The question addressed here is which biaxial strain in its plane gives SnSe (single layer) a band gap of 1.305 eV, to within 0.010 eV. Runs are carried out with HSE06@PBE in GPAW 26.7.0. The geometries used here are not relaxed with the same method as the properties. They come from an earlier relaxation with PBEsol. The available runs are restricted to -2, -1, 0, +1 and +2 %.

The first run, at -1 %, gives 1.061 eV. This is below the target, and a single run does not show which way to move, so a second run is made at +1 %. It gives 1.193 eV. A straight line through the last two runs reaches the target at about +2.7 %. The nearest available setting is +2 %, which gives 1.301 eV. With this the target of 1.305 eV is met to within tolerance, and no further runs are needed.